# Locating a crystal of specified band gap among crystals of space group C2/m

The 9 crystals of space group C2/m considered here are calculated one at a time with r2SCAN+D4 in VASP, until one gives a band gap of 0.992 eV within 0.060 eV. The crystal structures had previously been relaxed with r2SCAN+D3(BJ).

The candidates and their known mean atomic masses are listed here.

\begin{tabular}{lr}
\hline
candidate & mean atomic mass (u) \\
\hline
Sb4Te3S3 & 96.6 \\
MgCdH4O4 & 20.5 \\
InSe & 96.9 \\
BiSbTe2Se & 133.0 \\
Bi4Te3S3 & 131.5 \\
In2Te3 & 122.5 \\
In4Se3S & 91.0 \\
InSbS & 89.5 \\
InS & 73.4 \\
\hline
\end{tabular}

Earlier results for crystals of space group C2/m show that those with a higher mean atomic mass mostly have a smaller band gap. This guides the choice of candidate.

1. The first candidate is Sb4Te3S3, with a band gap of 0.000 eV.
2. The value lies below the target, so InS, whose mean atomic mass of 73.4 u is lower, is calculated next, giving 1.523 eV.
3. A linear estimate from the last two results places the target near a mean atomic mass of 81.5 u. The closest remaining candidate is InSbS, at 89.5 u, which yields 1.117 eV.
4. With the result above the target, In4Se3S follows, having a mean atomic mass of 91.0 u, which is higher. Its result is 0.974 eV.

This crystal meets the target within the tolerance and is the one sought, found after four runs.